### The biaxial strain in its plane that brings AlPd4RuI2 (single layer) to a chosen film height

Which biaxial strain in its plane puts the film height of AlPd4RuI2 (single layer) at 7.49 Å, allowing 0.02 Å either way? Runs with CHGNet 0.3.0 in the chgnet package provide the answer. Runs were possible at a fixed set of values, namely 0, +1, +2 and +3 %.

At +3 %, the first calculation yields 7.36 Å. Starting at one end of the range gave a value below the target. The search can now only go in one direction. It continues with +1 %. The result there is 7.61 Å. Following a straight line through the last two points leads to about +2.0 %. The nearest setting on offer is +2 %, and it yields 7.50 Å. That is within the tolerance, so the search ends here.